Locating a specified shear modulus among crystals of three elements

Objective: identify which of 13 crystals of three elements has a shear modulus of 44.2 GPa, within 3.0 GPa. The shear modulus is calculated with SevenNet-0 in SevenNet 0.13.0, one candidate at a time.

Candidate mean nearest-neighbour distances from earlier calculations are tabulated below.

| candidate | mean nearest-neighbour distance (Å) |
|---|---|
| Na2Sn2O3 (R-3m) | 2.281 |
| CoHgPb4 (I422) | 3.021 |
| ZrNiSi2 (Pmn2_1) | 2.489 |
| Be4CdS5 (I-4m2) | 2.165 |
| BaLiBi (P-62m) | 3.340 |
| HfWSi2 (Pmc2_1) | 2.579 |
| Ba3SiS (Pm-3m) | 3.185 |
| CrWSi4 (Cmmm) | 2.549 |
| TaNbN2 (P-6m2) | 2.233 |
| CdPb3S4 (Pmmm) | 2.879 |
| Pb4SeS3 (Pm-3m) | 3.031 |
| CdSnF4 (R-3m) | 2.406 |
| Sr2NF (R-3m) | 2.636 |

Within crystals of three elements, earlier results link a larger mean nearest-neighbour distance to a lower shear modulus in most cases. The selection relies on this.

Candidate 1: Sr2NF. Result: 26.3 GPa.

To raise the value, a crystal with a smaller mean nearest-neighbour distance is taken: ZrNiSi2, at 2.489 Å. Its result is 44.7 GPa.

The target of 44.2 GPa is met by this crystal, and the search stops here.